The search covers 11 crystals that contain sulfur. Its aim is a minimum direct gap of 1.69 eV, within 0.10 eV. Each step is one calculation with HSE06 in VASP 6.6.1. The crystal structures had been relaxed beforehand with r2SCAN.

The mean atomic mass of each candidate is already known. The table lists it.

| candidate | mean atomic mass (u) |
|---|---|
| Hg7SeS6 (Imm2) | 119.68 |
| Y4Sb2S3 (P-43m) | 77.26 |
| ZnS (P3m1) | 48.72 |
| MgZn2S3 (Cmc2_1) | 41.87 |
| MgS (P6_3mc) | 28.18 |
| Rb2TiCu2S4 (P4_2/mcm) | 52.68 |
| Zn5TeS4 (I-4m2) | 58.27 |
| Ca3GeS (Pm-3m) | 44.98 |
| Pd2TeSeS2 (Pc) | 80.59 |
| CdHg2SeS2 (Cmc2_1) | 109.45 |
| Cd2SeS (P-4m2) | 83.96 |

Among crystals that contain sulfur, a higher mean atomic mass mostly goes with a smaller minimum direct gap. This rule comes from earlier results. It is used to pick the next candidate.

For CdHg2SeS2, the first candidate, the minimum direct gap is 0.85 eV.

This is below the target. The next candidate should have a lower mean atomic mass. The choice is Pd2TeSeS2 (80.59 u), which gives 1.66 eV.

This is the crystal sought. The search stops after two runs.